## Tuning the minimum direct gap of ZrHf3O8 (P-4m2) by biaxial strain in the (110) plane

Calculations with G0W0@PBE in VASP are used to find the biaxial strain in the (110) plane that brings the minimum direct gap of ZrHf3O8 (P-4m2) to 5.93 eV, within 0.01 eV. The geometries come from an earlier relaxation with PBEsol. Calculations can be done at -3, -2, -1 and 0 % and at no other setting.

Starting at 0 %, the result is 6.06 eV. A value that is too high at the outermost setting leaves a single direction open. The search therefore continues with -2 % and obtains 5.93 eV. The result lies close enough to 5.93 eV, so the search stops after two runs.